We want the thickness of a film with (11-20) faces at which the electron affinity of Al2InN3 (P3m1) comes to 4.079 eV, give or take 0.007 eV. Calculations with PBE in VASP should tell us. The settings available for runs are 4.9, 6.5, 8.1 and 9.8 Å, and only those.

The first run, at 6.5 Å, gives 4.106 eV. That is too high, and one run does not show which way to move, so the second run goes at 8.1 Å. It gives 4.102 eV. Still short of the target after a step in the right direction, we continue to 9.8 Å, which gives 4.077 eV. That result is within the tolerance, which wraps up the search after three runs.